The question is which of 12 films that contain copper has a net spin moment per atom of 0.822 μB, within 0.030 μB. Candidates were calculated one after another with PBE using GPAW 26.7.0. Before the present calculations, all structures had been relaxed using PBEsol. Earlier calculations have provided the density of states near the Fermi level for each candidate. These values are given below.

```json
[
  {"candidate": "MnCuAs(100)", "crystal structure": "P4/nmm", "film": "3.5 Å", "DOS within 0.2 eV of the Fermi level (states/eV per atom)": 0.68},
  {"candidate": "Ti4CuSi3(100)", "crystal structure": "–", "film": "13 Å, Cu at the surface", "DOS within 0.2 eV of the Fermi level (states/eV per atom)": 0.66},
  {"candidate": "CoCu2(11-20)", "crystal structure": "CdI2 type", "film": "3.7 Å", "DOS within 0.2 eV of the Fermi level (states/eV per atom)": 0.82},
  {"candidate": "CoCuPt(11-20)", "crystal structure": "P3m1", "film": "6.6 Å", "DOS within 0.2 eV of the Fermi level (states/eV per atom)": 1.04},
  {"candidate": "Al2CoCu3(11-20)", "crystal structure": "R-3m", "film": "3.9 Å", "DOS within 0.2 eV of the Fermi level (states/eV per atom)": 0.81},
  {"candidate": "Co2Cu3Ru(11-20)", "crystal structure": "–", "film": "7 Å, Ru at the surface", "DOS within 0.2 eV of the Fermi level (states/eV per atom)": 1.00},
  {"candidate": "Al2Co3Cu3(10-10)", "crystal structure": "R-3m", "film": "4.7 Å", "DOS within 0.2 eV of the Fermi level (states/eV per atom)": 0.76},
  {"candidate": "Al2CoCu(110)", "crystal structure": "P4/mmm", "film": "4.0 Å", "DOS within 0.2 eV of the Fermi level (states/eV per atom)": 0.65},
  {"candidate": "CoCu(11-20)", "crystal structure": "R-3m", "film": "7.4 Å", "DOS within 0.2 eV of the Fermi level (states/eV per atom)": 0.97},
  {"candidate": "CuSnO2(100)", "crystal structure": "I4mm", "film": "7.7 Å", "DOS within 0.2 eV of the Fermi level (states/eV per atom)": 0.48},
  {"candidate": "CoCuAg2(110)", "crystal structure": "P4mm", "film": "5.8 Å", "DOS within 0.2 eV of the Fermi level (states/eV per atom)": 0.73},
  {"candidate": "MgFeCuMo(110)", "crystal structure": "P4mm", "film": "7.5 Å", "DOS within 0.2 eV of the Fermi level (states/eV per atom)": 0.76}
]
```

In the search, use was made of the tendency, seen in earlier results for films that contain copper, of a higher density of states near the Fermi level to go mostly with a larger net spin moment per atom.

For Al2CoCu3(11-20), the first candidate, the calculation gave 0.222 μB.

As the value fell short of the target, Co2Cu3Ru(11-20), whose density of states near the Fermi level is higher at 1.00 states/eV per atom, was calculated next and gave 0.817 μB.

With this, the sought crystal was found after two runs in total.